### Control of strain normal to the plane in Co3Pd (C2/m) by biaxial strain in the (001) plane

Using MEAM in LAMMPS, runs at several settings of the biaxial strain in the (001) plane are made until the strain normal to the plane of Co3Pd (C2/m) lies within 0.10 % of 0.65 %. The available settings are limited to -1.5, -0.75, +0.75 and +1.5 %.

At +1.5 %, the first run yields -1.24 %. So far the value is too low. The next setting, +0.75 %, is chosen on the side indicated by the fact that a crystal that is stretched in a plane usually gets thinner across it, and it gives -0.65 %. Drawing a straight line through the last two results gives about -0.90 % for the target. We use -0.75 %, the nearest available setting, and obtain 0.60 %. With this result inside the tolerance, the search is complete after three runs.

The following table collects every run described above, ordered as they were carried out.

```
strain (%)  normal strain (%)
1.5                     -1.24
0.75                    -0.65
-0.75                    0.60
```